The question here is which of 11 crystals that contain oxygen has an elastic constant C33 of 89.9 GPa, within 10.0 GPa. The elastic constant C33 is calculated one candidate at a time with PBEsol in the unnamed plane-wave code.

The following table lists the formation energy of each candidate, taken from earlier calculations.

| candidate | structure | formation energy (eV/atom) |
|---|---|---|
| MgZnHgO3 | P3m1 | -1.4038 |
| HfGeO4 | I4_1/amd | -2.6375 |
| K3NaTe2O8 | P-3m1 | -1.3999 |
| SrMnWO6 | P312 | -2.3582 |
| Mn2AlAgO4 | I-42m | -1.5238 |
| MgZnO2 | R3m | -2.0443 |
| CaRu2O6 | P-31m | -1.5012 |
| Y2O3 | P-3m1 | -3.6080 |
| SrTi2SnO6 | P4/mmm | -2.7681 |
| NaAuRe2O8 | I-4 | -1.4173 |
| AlGa2InO6 | P-3m1 | -2.0450 |

Among crystals that contain oxygen, a higher formation energy has mostly gone together with a lower elastic constant C33 in earlier results. The search uses this as a guide.

We start with NaAuRe2O8, which gives 65.7 GPa. This is too low, so a crystal with a lower formation energy is next: Mn2AlAgO4, whose formation energy is -1.5238 eV/atom. It gives 127.7 GPa. Since the value is too high, the next candidate is CaRu2O6, with a higher formation energy of -1.5012 eV/atom. Its result is 93.6 GPa. This is the crystal that was looked for, so the search ends here.